Crystals of space group R-3c: selection by transverse speed of sound

Among 10 crystals of space group R-3c, we look for one with a transverse speed of sound of 4.54 km/s ± 0.10 km/s. Candidates are calculated one by one with PET-OMat-S in UPET 0.3.1.

Each candidate's volume per atom, as found in earlier calculations, is given in the table.

```
candidate	volume per atom (Å³)
Sr3As2	37.7
LaAlO3	11.1
Al2S3	17.5
LuBO3	11.3
NdAlO3	10.9
VBO3	9.4
InBO3	10.9
Al2Se3	21.1
Pd2RuBi3	22.4
Al2O3	8.8
```

Since earlier results for crystals of space group R-3c mostly pair a larger volume per atom with a lower transverse speed of sound, the search is guided by the volume per atom. Starting with Sr3As2, the calculation gives 1.99 km/s. Too low, so next a crystal with a smaller volume per atom: Al2Se3, at 21.1 Å³. It gives 2.86 km/s. The result is below the target. A smaller volume per atom is needed, so VBO3 (9.4 Å³) comes next and gives 4.51 km/s. With this result the target 4.54 km/s is met, and this crystal is the answer.